The question here is at which share of As replaced by P the volume per atom of AlAs (zinc blende) reaches 22.167 Å³, within 0.080 Å³, and we answer it with LDA calculations in CP2K. Because runs can only be done at 0, 16.7, 66.7, 83.3 and 100 %, the question has to be settled at one of these settings.

Starting from 16.7 %, the result is 21.914 Å³.

The value is too low, and one run cannot show which direction helps, so we add a run at 0 %, giving 22.321 Å³. We have to stop here without a match. The settings 0 % and 16.7 % sit next to each other, and their results bracket the target of 22.167 Å³, but both miss it by more than the tolerance allows. The better one is 0 %, at 22.321 Å³, and a straight line between them crosses the target near 6 %.